**Searching among crystals that contain oxygen for a crystal with a chosen elastic constant C11**

Target for this search: an elastic constant C11 of 228 GPa, within 9 GPa, among 13 crystals that contain oxygen. Candidates are calculated in turn with MACE-MPA-0 in MACE 0.3.16. Earlier calculations already provide formation energy for all candidates, summarised in this table.

| candidate | formation energy (eV/atom) |
|---|---|
| Sr2HfTiO6 (P4/mmm) | -3.3948 |
| Ba2ZnHgO4 (P4/mmm) | -1.8683 |
| LuAuO2 (P6_3/mmc) | -2.4381 |
| LaScCu2Te2O2 (P4mm) | -1.8260 |
| Hf3Nb2O10 (I4/mmm) | -3.1705 |
| ScInO3 (P6_3/mmc) | -2.6596 |
| Ba3ZnP2O (P4/mmm) | -1.2751 |
| ZrO2 (P4_2/mnm) | -3.4819 |
| BaSrCa2Sb2O (I4mm) | -1.6928 |
| LuScO3 (P-3m1) | -3.6604 |
| MgHf2ZnO6 (R3) | -3.0470 |
| Ca4SbPO (I4mm) | -1.6923 |
| TaPb2BiO6 (R-3) | -1.8999 |

Guiding the choice is a rule from earlier results for crystals that contain oxygen: as formation energy rises, elastic constant C11 mostly falls. For the first candidate, Ca4SbPO, the elastic constant C11 comes out at 95 GPa. Too low. Next is ScInO3, whose formation energy of -2.6596 eV/atom is lower, with a result of 229 GPa. With this result the crystal that was looked for has been found.